**Finding the share of Cr replaced by Co at which CrSBr (single layer) reaches a target lattice parameter a**

Question: what share of Cr replaced by Co gives CrSBr (single layer) a lattice parameter a of 3.504 Å, within 0.007 Å? The runs below use PBE as implemented in Quantum ESPRESSO. Runs are available at 0, 25, 50, 75 and 100 % and at no other settings.

Run one, at 0 %: 3.547 Å. My first run used the setting at one end of the range, and its result came out too high. That leaves only settings on one side, so I ran 25 % next, which gives 3.502 Å.

That is within the tolerance, so the search ends here. Exactly 3.504 Å would lie at roughly 23.9 %, interpolating between runs.